# How the share of S replaced by Te changes the mean nearest-neighbour distance of PtSeS (single layer)

Our task concerns PtSeS (single layer). We look for the share of S replaced by Te at which its mean nearest-neighbour distance is 2.5794 Å, within 0.0080 Å. The calculations use PBEsol and run in VASP. Keep in mind that only a few settings are available. They are 0, 25, 50, 75 and 100 %.

We begin at 50 %. The first run gives 2.4653 Å. The value falls short of the target. To learn which way to go, we need another point. At 100 % we obtain 2.5784 Å. We have hit the target within the tolerance. The search is over.